At which strain along [001] under uniaxial stress does the transverse strain of HfTa3 (Cmmm) reach -0.53 %, within 0.10 %? We answer this with PBEsol calculations in GPAW. Only the settings -3, -1.5, +1.5 and +3 % are available, so the search is limited to these values.

First setting: -3 %. Result: 1.13 %. So far the result is too high. We know that a crystal that is stretched in one direction usually shrinks across it, so the next run uses +1.5 %. It gives -0.49 %. The value lies within the tolerance of the target, so no further runs are needed.